Goal: find the biaxial strain in the (001) plane that brings the band gap of Zn5TeSeS3 (Imm2) to 1.551 eV, give or take 0.006 eV. Method: r2SCAN, code: VASP 6.6.1. Only -1.5, -1, -0.5 and 0 % are available as settings for a run.

Starting point: 0 %, which gives 1.630 eV.

With the first run at an end of the range and its value too high, there is just one side left to search. Next in line is -0.5 %, giving 1.596 eV.

A straight line through the last two runs reaches the target at about -1.16 %. The nearest setting we can use is -1 %, and it gives 1.553 eV.

This is within the tolerance, and the search is complete after three runs.

Below is the full list of runs, in the same order as they were made.

```
strain (%)  band gap (eV)
0                   1.630
-0.5                1.596
-1                  1.553
```